A crystal with a band gap of 2.12 eV, within 0.20 eV, was searched for among 12 films with (110) faces that contain oxygen. To this end, the band gap was computed with the unnamed code, using PBEsol, for one candidate at a time.

Earlier calculations provide the mean nearest-neighbour distance for every candidate. These values are given below.

| candidate | crystal structure | film | mean nearest-neighbour distance (Å) |
|---|---|---|---|
| Th5Si5Se4O16(110) | – | 13 Å, Se at the surface | 1.8497 |
| SnO2(110) | Pbcn | 7.3 Å | 2.0052 |
| MgSiO3(110) | Cmcm | 10.3 Å | 1.8054 |
| YPO4(110) | I4_1/amd | 7.3 Å | 1.6708 |
| Ti9S4O14(110) | – | 12 Å, S at the surface | 1.9442 |
| TaGaO4(110) | I4_1/amd | 9.1 Å | 1.8664 |
| Ti3SO5(110) | – | 10 Å, S at the surface | 1.9643 |
| GaPO4(110) | C222_1 | 5.0 Å | 1.5959 |
| Si2N2O(110) | Cmc2_1 | 9.4 Å | 1.6539 |
| NiCuO4(110) | Imma | 7.9 Å | 1.8225 |
| SiO2(110) | rutile | 5.9 Å | 1.6998 |
| Hf2SO3(110) | – | 11 Å, S at the surface | 2.1184 |

Earlier results for films with (110) faces that contain oxygen show that those with a larger mean nearest-neighbour distance mostly have a smaller band gap. This trend was used to guide the choice of candidates.

A value of 0.00 eV was obtained for the first candidate, NiCuO4(110). Since the value fell short of the target, GaPO4(110), with a smaller mean nearest-neighbour distance of 1.5959 Å, was calculated next, yielding 4.46 eV. Fitting a straight line to the last two results pointed to a mean nearest-neighbour distance of about 1.7148 Å. Next was SiO2(110), with 1.6998 Å, the nearest available. Result: 4.16 eV. This result is too high, so a crystal with a larger mean nearest-neighbour distance was chosen next: MgSiO3(110), whose mean nearest-neighbour distance is 1.8054 Å. It gave 3.34 eV. The search did not yield the wanted crystal. According to the rule followed and the results collected, its mean nearest-neighbour distance should lie between 1.8054 Å and 1.8225 Å. No candidate that remains untried has a mean nearest-neighbour distance in this interval. The closest result was obtained for MgSiO3(110), for which 3.34 eV was computed.